# Bi2Se3 (Pnma): minimum direct gap against biaxial strain in the (010) plane

For Bi2Se3 (Pnma), the minimum direct gap depends on the biaxial strain in the (010) plane. Using HSEsol in VASP, we search for the biaxial strain in the (010) plane that gives 1.289 eV, within 0.020 eV. The geometries used here come from an earlier relaxation with PBE+D3(BJ). Consider only -4.5, -3, -1.5 and 0 %, since runs at any other setting are not possible here.

We begin at 0 % and obtain 1.380 eV. The first value is too high, and it was obtained at an end of the range. Only one direction is left. Setting -1.5 % gives 1.302 eV. The value is accepted. In total, two runs were made.